**Crystals that contain cadmium: screening for a target minimum direct gap**

Our aim is a crystal with a minimum direct gap of 5.904 eV, within 0.200 eV, among 11 crystals that contain cadmium. We calculate candidates one after the other with GLLB-SC in GPAW. A relaxation with PBEsol provides the crystal structures for these calculations. Below, we list the mean atomic mass of each candidate, available before the search.

```
candidate	structure	mean atomic mass (u)
CdCO3	R-3c	34.48
CdCl2	Pnnm	61.10
ZnCdF4	Cmmm	42.30
ZnCdSe2	Cm	83.93
Mg5Cd3Se8	P222	68.16
Li2CdSiO4	C2/m	27.30
MgCdTe2	P-4m2	97.98
MgCd5TeSe5	Cm	92.40
Zn4CdS5	P3m1	53.42
Cd4TeSe3	P3m1	101.77
ZnCd3Se2S2	Cm	78.08
```

The choice follows a trend from earlier results for crystals that contain cadmium: where the mean atomic mass is higher, the minimum direct gap is mostly smaller.

The search begins with Cd4TeSe3. Its minimum direct gap is 0.709 eV.

To bring the value up, we take CdCO3, a crystal with a lower mean atomic mass of 34.48 u. The result is 5.987 eV.

This crystal meets the criterion, and the search closes.